This section searches for the pressure that brings the lattice parameter b of Sb2CO5 (Imm2) to 4.476 Å, within 0.003 Å. All runs use SevenNet-0+D3(BJ) in SevenNet. The calculations are possible at 0, 1.5, 3 and 4.5 GPa and at no other setting.

We begin with a run at 0 GPa, which gives 4.518 Å.

The current value is too high, and pressure usually shortens the lattice parameters. The next setting is therefore 1.5 GPa. It returns 4.496 Å.

Drawing a straight line through the last two results, we place the target at about 2.9 GPa. At 3 GPa, the nearest setting we can use, the result is 4.476 Å.

The search stops here, with three runs in total, because this value matches 4.476 Å closely enough.

The following table summarises each run of this search in the order it takes place.

```
pressure (GPa)	b (Å)
0	4.518
1.5	4.496
3	4.476
```